**Which of the films that contain zinc has the wanted band gap**

Here 10 films that contain zinc are searched for a band gap of 1.859 eV, within 0.080 eV. PBE runs in VASP 6.6.1 take them one after another. The mean nearest-neighbour distance of every candidate is known from earlier calculations and listed below.

| candidate | crystal structure | film | mean nearest-neighbour distance (Å) |
|---|---|---|---|
| ZnCd3HgTe5(11-20) | R3m | 4.6 Å | 2.73 |
| LiZn3(0001) | P6_3/mmc | 4.4 Å | 2.70 |
| Zn4BeSe5(100) | I-4m2 | 7.9 Å | 2.36 |
| MgZn5O6(10-10) | P31m | 4.9 Å | 1.92 |
| ZnCdHgTe3(010) | Imm2 | 4.6 Å | 2.71 |
| Zn2SeS(11-20) | R3m | 7.9 Å | 2.34 |
| ZnNiSn2(10-10) | P-3m1 | 7.3 Å | 2.56 |
| ZnSnO3(100) | C2/m | 10.4 Å | 2.01 |
| Zn2Cd3TeSe4(010) | Cm | 4.3 Å | 2.51 |
| ZnP2O6(001) | C2/c | 9.5 Å | 1.58 |

Earlier results for films that contain zinc show that a larger mean nearest-neighbour distance mostly goes with a smaller band gap. This guides the choice.

A first run on ZnNiSn2(10-10) returns a band gap of 0.000 eV. Too low. A crystal with a smaller mean nearest-neighbour distance comes next: ZnP2O6(001), at 1.58 Å. It gives 2.418 eV. Linear estimate from the last two results: a mean nearest-neighbour distance near 1.81 Å. Of the remaining candidates, MgZn5O6(10-10), at 1.92 Å, comes nearest. Result: 1.878 eV. The search ends here, after three runs. This crystal is the one sought.